For HfO2 (P4_2/nmc), runs with PBEsol in CP2K 2026.2 were used to locate the strain along [110] under uniaxial stress that gives a mean nearest-neighbour distance of 2.0517 Å ± 0.0005 Å. Calculations are available only at the following settings: -1, 0, +1 and +2 %.

The first run, at 0 %, gives 2.0480 Å. As stretching a crystal usually moves its atoms apart, and the value obtained so far was too low, the search continued with +1 %. The result was 2.0516 Å. This is within the tolerance, and the search ends here.